The question here was which of the 12 crystals of space group Pm reaches a density of 7.791 g/cm³ to within 0.300 g/cm³. I used PET-MAD-S 1.6 in UPET and calculated the candidates one after the other.

I started from the known mean atomic mass of the candidates, listed below.

| candidate | mean atomic mass (u) |
|---|---|
| La2Br3Cl3 | 78 |
| HfSiC2 | 58 |
| Pt3IrSi2Ge2 | 122 |
| ScGa2BN4 | 31 |
| Si5Ge5SnC | 53 |
| Al3InAs2N2 | 47 |
| Al2Ga3InAs4P2 | 62 |
| Si2PbN4 | 46 |
| ZrTaSiGe | 93 |
| Pt4SiGe3 | 128 |
| NiPt2IrSi4 | 94 |
| Si4GeSnAs8 | 65 |

For crystals of space group Pm, earlier results suggest that the density is mostly higher when the mean atomic mass is higher. I used this rule to pick candidates.

The first candidate I calculated was ScGa2BN4, and its density came out as 4.990 g/cm³. To bring the result up, I went to HfSiC2, which has a higher mean atomic mass (58 u). Its result was 7.719 g/cm³. I took this crystal as the answer, having made two runs.